### Tuning the isotopically pure lattice thermal conductivity at 300 K of HfSiC2 (P3m1) by strain along [1-100] under uniaxial stress

Looking for the strain along [1-100] under uniaxial stress that gives HfSiC2 (P3m1) an isotopically pure lattice thermal conductivity at 300 K of 37.26 W/(m K) (within 0.30 W/(m K)). Using PBEsol in GPAW. The available settings are 0, +1, +2 and +3 %. Nothing in between can be run.

At 0 % the value is 42.95 W/(m K). The value from the first run was too high. That run was already at an end of the available settings. So the search moves to the one side left. Next is +2 %, with 40.15 W/(m K). Good direction. Not enough. Tried +3 %: 37.38 W/(m K). That is within the tolerance. We stop here.